Which of 10 crystals of four elements has an effective hole mass of 1.1 mₑ, within 0.1 mₑ? We calculate the effective hole mass with PBEsol in the unnamed code, one candidate at a time.

The table lists the band gap for each candidate. These values come from earlier calculations.

```
candidate           band gap (eV)
SiGe3Sn4O16 (Immm)          1.187
ScAl2Ga3As6 (P31m)          0.800
LuSc2AlO6 (P-6m2)           3.460
Sc2TaNbO8 (I-4)             3.397
SiGeSn2O8 (I-4m2)           1.653
Ca2ZrHfS6 (Pmc2_1)          0.435
Al2Ga3InN6 (P3m1)           1.101
Hf2SiSnO8 (Cmm2)            2.888
MgGaInS4 (R3m)              0.964
SiGeSn2O8 (P-1)             1.560
```

We use a trend from earlier results. In crystals of four elements, the effective hole mass is mostly larger when the band gap is larger.

First candidate: Ca2ZrHfS6. Result: 0.6 mₑ. This is too low. So the next crystal should have a larger band gap. We take SiGe3Sn4O16, with band gap 1.187 eV. It gives 1.4 mₑ. A straight line through the last two results reaches the target at a band gap near 0.905 eV. The closest candidate still left is MgGaInS4 (0.964 eV), which gives 1.1 mₑ. So the search ends with this crystal, close enough to 1.1 mₑ.